Which of 9 crystals that contain zirconium has an effective electron mass of 0.76 mₑ, to within 0.02 mₑ? To answer this, candidates are calculated one after another with LDA, using FLEUR. Structural relaxation had been carried out in advance with r2SCAN, and the resulting geometries were used as given. The table below records the minimum direct gap of the candidates, taken from earlier calculations.

| candidate | minimum direct gap (eV) |
|---|---|
| ZrSnO3 (P4mm) | 2.102 |
| ZrHf3O8 (Pm-3m) | 3.259 |
| Ba2ZrSnO6 (P4/mmm) | 2.490 |
| PbZrO3 (cubic perovskite) | 2.341 |
| CaZrO3 (cubic perovskite) | 3.524 |
| ZrHf3O8 (P-42m) | 4.398 |
| ZrHfPb2O6 (Fm-3m) | 2.309 |
| ZrO2 (fluorite) | 3.656 |
| ZrHf3O8 (P-4m2) | 4.297 |

Among crystals that contain zirconium, earlier results indicate that a larger minimum direct gap mostly goes with a larger effective electron mass. The selection of candidates is guided accordingly. The search started from ZrHfPb2O6, for which the calculated effective electron mass is 0.27 mₑ. The result lies below the target. Accordingly, ZrO2 was selected, whose minimum direct gap of 3.656 eV is larger. Its calculation yielded 0.76 mₑ. This crystal is therefore the one sought, and the search is concluded after two runs.